### Biaxial strain in the (100) plane needed for Sr2SnO4 (I4/mmm) to reach a target in-plane stress

The task was to find the biaxial strain in the (100) plane at which the in-plane stress of Sr2SnO4 (I4/mmm) reached 2.348 GPa, within 0.600 GPa. This was determined with rigid-ion Morse calculations in LAMMPS 22 Jul 2025. The calculations could be set up at -2.4, -1.2, +1.2 and +2.4 % and at no other settings.

A first calculation at -2.4 % returned -6.468 GPa. It was known that more stretching needs more tensile stress. As the current value was too low, the search moved to +1.2 %, which gave 2.686 GPa.

The tolerance was met, and the search ended here. For reference, interpolating between the runs gave about +1.07 % for exactly 2.348 GPa.